**Finding the strain along [111] under uniaxial stress that gives InP (zinc blende) a wanted volume per atom**

The task: find the strain along [111] under uniaxial stress at which InP (zinc blende) has a volume per atom of 25.204 Å³, to within 0.030 Å³. Each run is a PBEsol calculation in Quantum ESPRESSO 7.5. Only the settings -2, -1, 0, +1 and +2 % are available for runs.

Start with 0 %: the result is 25.329 Å³.

So far the result is too high. We know that stretching a crystal usually gives it more volume, so we move to -1 % and get 25.196 Å³.

That is close enough to 25.204 Å³, so we stop.

An interpolation between the runs puts exactly 25.204 Å³ at about -0.94 %.